### Finding the share of Sn replaced by Ge that gives a target lattice parameter a for Sn3SeS5 (single layer)

Question: at what share of Sn replaced by Ge does the lattice parameter a of Sn3SeS5 (single layer) reach 6.303 Å, within 0.020 Å? I answered this with PBE calculations in GPAW 26.7.0. Only 0, 33.3, 66.7 and 100 % can be run, and nothing in between.

The initial calculation at 66.7 % gives 6.160 Å. Too low. With a single point the direction is unknown, so a second run at 33.3 %: 6.303 Å. That is within the tolerance of the target, so the search stops here after two runs.